Adjusting the share of Sn replaced by Ge to set the mean nearest-neighbour distance of SnSe (Pnma)

We look for the share of Sn replaced by Ge that brings the mean nearest-neighbour distance of SnSe (Pnma) to 2.5913 Å, with a tolerance of 0.0060 Å. The calculations use rev-vdW-DF2 as implemented in Quantum ESPRESSO. Runs can be carried out at 0, 25, 62.5, 87.5 and 100 % but not in between or beyond these settings.

A first calculation at 0 % yields 2.7694 Å.

With the first run already at an end of the range and its value too high, there was just one direction left to go. Moving that way to 62.5 % gave 2.6191 Å.

The step helped, though not enough. Continuing to 87.5 % gives 2.5902 Å.

This is close enough to the target of 2.5913 Å, within the tolerance, and the search ends after three runs.

By interpolation between the runs, 2.5913 Å itself corresponds to about 86.5 %.